### Finding the biaxial strain in its plane that gives InTe (single layer) the wanted band gap

At what biaxial strain in its plane does the band gap of InTe (single layer) come to 1.23 eV (within 0.03 eV)? To find out, we ran PBE calculations in GPAW 26.7.0. The available settings are -1, 0, +1 and +2 %, and no others can be run.

At +2 %, the first calculation gives 1.05 eV.

The first run already used the setting at one end of the range, and the result came out too low. That leaves only the settings on one side, so the next run uses +1 %, which gives 1.22 eV.

That lands within the tolerance, so we are done after two runs.